**Choosing the biaxial strain in the (0001) plane that gives Al2S3 (R-3c) a wanted mean nearest-neighbour distance**

We want the biaxial strain in the (0001) plane at which Al2S3 (R-3c) has a mean nearest-neighbour distance of 2.36 Å, give or take 0.01 Å. To find it we run PBE calculations with SIESTA. Now, runs can be done at -3, -1.5, 0, +1.5 and +3 %, but not at any other setting.

The first run is at +1.5 %, and it comes out at 2.42 Å. The value so far is too high, and since stretching a crystal usually moves its atoms apart, the next setting to try is −1.5 %, which gives 2.38 Å. The linear estimate from the last two runs is about −3.0 %. We take −3 %, as close as we can get, which gives 2.36 Å. So we have hit the target of 2.36 Å within the tolerance, and it took three runs in total.